### Electron affinity across films that contain nitrogen: a search for a target value

The target is an electron affinity of 1.39 eV, with a tolerance of 0.09 eV. We compute candidates from 9 films that contain nitrogen one after the other, using HSE06@PBE in GPAW. Before these calculations, we relax the crystal structures with PBEsol. For each candidate, the band gap is known from earlier calculations. The table lists these values.

```
candidate       crystal structure                    film  band gap (eV)
LiSiNO(100)                Pca2_1                  10.4 Å            5.1
LiMgN(001)                   Pnma                  10.0 Å            1.3
CsCNO(100)                   Pnma                  11.7 Å            5.7
KCSN(010)                       –  13 Å, S at the surface            5.3
AlBPN(11-20)                  R3m                   6.3 Å            2.3
Al5GaN6(10-10)                  –  9 Å, Al at the surface            4.1
Si2N2O(010)                     –   8 Å, N at the surface            4.5
Sn3N4(0001)                P6_3/m                   3.4 Å            2.2
Ta3N5(001)                   Cmcm                  15.4 Å            2.4
```

Among films that contain nitrogen, a larger band gap has mostly gone together with a smaller electron affinity in earlier results, and the search makes use of this.

1. We start with Al5GaN6(10-10). The calculation gives 2.65 eV.
2. Too high. Next comes CsCNO(100), with a larger band gap of 5.7 eV. We obtain 1.12 eV.
3. The last two results define a line that meets the target at a band gap of roughly 5.4 eV. We choose KCSN(010), with 5.3 eV, and get 1.35 eV.

The calculation for KCSN(010) gives 1.35 eV, which lies within the tolerance. The search ends after three runs.